Identifying a crystal with the target minimum direct gap among sheets that contain tungsten

We search 14 sheets that contain tungsten for a minimum direct gap of 1.9 eV, within 0.1 eV, with one PBE calculation in VASP per candidate. The table lists the mean nearest-neighbour distance of each candidate from previous calculations.

| candidate | mean nearest-neighbour distance (Å) |
|---|---|
| HfW2Se3S3 | 2.498 |
| TiW2SeS5 | 2.424 |
| W2MoSeS5 | 2.427 |
| Re2WS6 | 2.385 |
| WMo2S6 | 2.412 |
| WMoO4 | 2.041 |
| W3Se5S | 2.491 |
| ZrW2Se3S3 | 2.497 |
| W2Mo2Se3S5 | 2.444 |
| W2Se3O | 2.309 |
| WO2 | 2.057 |
| WMoTe2S2 | 2.543 |
| W2SnSeS5 | 2.456 |
| W3TeS5 | 2.451 |

Since earlier results for sheets that contain tungsten show that a larger mean nearest-neighbour distance mostly goes with a smaller minimum direct gap, the choice follows this trend. For the first candidate, W2SnSeS5, the minimum direct gap is 0.4 eV. Being too low, the result calls for a smaller mean nearest-neighbour distance. WO2, with 2.057 Å, gives 1.9 eV. It is thus the crystal sought, identified after two runs.